We ask which of 14 crystals of space group P3m1 has an elastic constant C12 of 153.91 GPa, within 5.00 GPa. We compute the elastic constant C12 for one candidate at a time with PBEsol in the unnamed plane-wave code. For each candidate, the mean nearest-neighbour distance is known from previous calculations. These values are shown below.

| candidate | mean nearest-neighbour distance (Å) |
|---|---|
| Mg2ZnCdO4 | 1.9919 |
| Sn2PbSe2S | 2.9414 |
| In3NiPd | 2.6785 |
| CuAgI2 | 2.6283 |
| AlGaInP3 | 2.3867 |
| Al3GaIn2Sb6 | 2.6892 |
| GaInN2 | 1.9935 |
| MgZn3Se4 | 2.4529 |
| Ta2VWC2 | 2.1114 |
| AlWAsC | 2.1326 |
| HfCuN2 | 1.9967 |
| V2WCN2 | 2.0858 |
| TaNbGe | 2.6217 |
| Y3Sc2InN6 | 2.3264 |

Earlier results for crystals of space group P3m1 show that a larger mean nearest-neighbour distance mostly goes with a lower elastic constant C12. This trend guides the choice of candidates.

1. The first candidate is V2WCN2. Its elastic constant C12 comes out as 213.43 GPa.
2. The result is too high. We therefore pick a crystal with a larger mean nearest-neighbour distance: AlGaInP3, at 2.3867 Å. It gives 49.00 GPa.
3. By a linear estimate, the target corresponds to a mean nearest-neighbour distance of about 2.1947 Å. AlWAsC, at 2.1326 Å, is the nearest remaining choice. It yields 150.85 GPa.

AlWAsC gives 150.85 GPa. This satisfies the target of 153.91 GPa.